Which of 11 crystals that contain phosphorus has a mean nearest-neighbour distance of 2.5748 Å, within 0.0200 Å? Calculations with LAK in VASP 6.6.1, one candidate at a time, can find out.

Each candidate comes with a known mean atomic mass, shown in the following table.

| candidate | structure | mean atomic mass (u) |
|---|---|---|
| Al2SbP | R3m | 51.7 |
| Al5AsP4 | I-4m2 | 33.4 |
| GaInAsP | P-4m2 | 72.6 |
| Al3BP4 | P-43m | 27.0 |
| SrPbPBr | Pmm2 | 101.4 |
| BaPbPBr | Pmm2 | 113.9 |
| In2AsP | P3m1 | 83.9 |
| In2BAsP2 | P3m1 | 62.9 |
| Zr4P4C | I4/mmm | 55.6 |
| Ga2PN | P4/mmm | 46.1 |
| Al2In3P5 | I-4m2 | 55.3 |

Among crystals that contain phosphorus, a higher mean atomic mass has mostly gone together with a larger mean nearest-neighbour distance in earlier results, and that pattern guides the search.

To begin, Al3BP4 is calculated. Its mean nearest-neighbour distance is 2.1854 Å. To bring the value up, a crystal with a higher mean atomic mass is chosen: In2AsP, at 83.9 u. It gives 2.6223 Å. By a linear estimate from the last two results, the target lies near a mean atomic mass of 77.7 u. The closest remaining candidate is GaInAsP, at 72.6 u, which yields 2.5151 Å. After three runs, the search ends without a match. Judging by the results so far and the rule that steered the search, the crystal being sought should have a mean atomic mass between 72.6 u and 83.9 u, yet none of the untried candidates falls in that range. The nearest result came from In2AsP, at 2.6223 Å.